# Finding the biaxial strain in the (001) plane that gives GaInTeSe (Ima2) a chosen mean nearest-neighbour distance

At which biaxial strain in the (001) plane does the mean nearest-neighbour distance of GaInTeSe (Ima2) reach 2.6795 Å, within 0.0020 Å? This section answers the question with PBEsol calculations in VASP 6.6.1. Keep in mind that the settings are fixed in advance. Only -1, 0, +1 and +2 % can be used.

The first run, at 0 %, gives 2.6911 Å.

At this point the value is too high. It is known that stretching a crystal usually moves its atoms apart, so the search moves to −1 %. The result there is 2.6797 Å. This meets the tolerance, and the search finishes.